Calculations with PBEsol in Quantum ESPRESSO 7.5 are used to find out which biaxial strain in the (0001) plane brings the volume per atom of Ti5CN4 (R-3m) to 9.276 Å³, to within 0.030 Å³. Only a fixed set of settings is available for the runs, namely -2, -1, 0, +1 and +2 %.

The first run, at +2 %, gives 9.665 Å³. Because stretching a crystal usually gives it more volume, and the value at this point is too high, it makes sense to move to 0 %. This run gave 9.412 Å³. A straight line through the last two runs reaches the target at about -1.1 %. The nearest setting available is -1 %, which gives 9.286 Å³. With this value inside the tolerance, the search is finished.